This entry searches 16 point defects in crystals that contain hafnium for a defect formation energy of 2.71 eV. A deviation of 0.20 eV is accepted. Each candidate is calculated in turn with PET-OMat-S in UPET 0.3.1. The outward shift of the neighbours of every candidate is known from earlier calculations. It is listed below.

```
candidate,crystal structure,defect,mean outward shift of neighbours (Å)
Zr4HfC2N3,R3m,"Zr vacancy (site 2 of 4), cell of 29 atoms",0.137
HfTiN,Cmmm,"N vacancy (next to 4 Hf and 2 Ti), cell of 23 atoms",0.029
ZrHf3CN3,R3m,"Zr-on-Hf antisite (site 3 of 3), cell of 32 atoms",0.021
Hf2NiPtGe2,P-4m2,"Ni-on-Pt antisite, cell of 24 atoms",-0.069
Hf2MoSiC4,P3m1,"Si vacancy, cell of 31 atoms",0.736
HfCoNiSi2,I-4m2,"Ni-on-Si antisite, cell of 25 atoms",-0.001
HfTi3N4,P4/mmm,"Ti vacancy (site 1 of 2), cell of 31 atoms",0.075
ZrHfTi2N4,Pmm2,"Hf vacancy, cell of 31 atoms",0.099
HfSiC2,R3m,"Si-on-Hf antisite, cell of 28 atoms",-0.184
ZrHfCu2Si4,P4mm,"Si-on-Cu antisite, cell of 32 atoms",0.020
Hf2TiCN2,P3m1,"Hf-on-Ti antisite (next to 6 N), cell of 36 atoms",0.022
HfPdBi,I4mm,"Hf-on-Bi antisite, cell of 27 atoms",-0.079
Hf2Al3Cu,R-3m,"Al vacancy, cell of 23 atoms",-0.070
HfTiCN,R3m,"C vacancy (next to 6 Ti), cell of 31 atoms",0.105
HfTiN2,P4/mmm,"Ti vacancy, cell of 31 atoms",0.096
HfTa2C3,P-3m1,"Ta-on-Hf antisite, cell of 48 atoms",-0.033
```

For point defects in crystals that contain hafnium, the outward shift of the neighbours and the defect formation energy tend to rise together. A larger outward shift of the neighbours usually means a higher defect formation energy. The search uses this pattern. The first candidate is the Ni-on-Pt antisite in Hf2NiPtGe2. Its defect formation energy comes out as 0.81 eV. The value is too low. The search moves to a larger outward shift of the neighbours. For the Zr vacancy in Zr4HfC2N3, with 0.137 Å, the result is 3.65 eV. If the last two results are joined by a straight line, the target corresponds to an outward shift of the neighbours of roughly 0.069 Å. Among those not yet calculated, the Ti vacancy in HfTi3N4 (0.075 Å) is nearest, and the result is 2.81 eV. This crystal is the one that was looked for.